### Screening films that contain tin by work function

We calculate the work function of 11 films that contain tin with PBEsol in the unnamed code, one candidate at a time, until one comes within 0.040 eV of 4.661 eV. Here is the mean nearest-neighbour distance for each candidate, as found in earlier calculations.

| candidate | crystal structure | film | mean nearest-neighbour distance (Å) |
|---|---|---|---|
| CuSn4(110) | Ccce | 11.1 Å | 2.6552 |
| GeSn2C(10-10) | P6_3mc | 10.1 Å | 2.3080 |
| CoRu2Sn(110) | Heusler | 4.3 Å | 2.4841 |
| Si3Ge3Sn2C2(11-20) | R3m | 3.7 Å | 2.1002 |
| Hf5Sn6Sb4(0001) | – | 13 Å, Sb at the surface | 2.9358 |
| Si3GeSn2C4(11-20) | R3m | 6.8 Å | 1.9805 |
| CoCu2Au3Sn6(10-10) | P-3m1 | 7.2 Å | 2.6192 |
| ThPdSn(110) | half-Heusler | 11.9 Å | 2.8075 |
| Si2GeSnC2(100) | Imm2 | 7.8 Å | 2.0088 |
| La2Ni2Sn(100) | P4/mbm | 7.5 Å | 2.6122 |
| CuAuSn2(10-10) | P-3m1 | 11.0 Å | 2.6426 |

In earlier results for films that contain tin, the work function was mostly smaller where the mean nearest-neighbour distance was larger. We use that to pick the next candidate. First up is CoCu2Au3Sn6(10-10). The calculation gives a work function of 4.292 eV. That is too low, so we move to a crystal with a smaller mean nearest-neighbour distance: CoRu2Sn(110), at 2.4841 Å. It gives 4.655 eV. This is the crystal we were looking for, and the search ends here.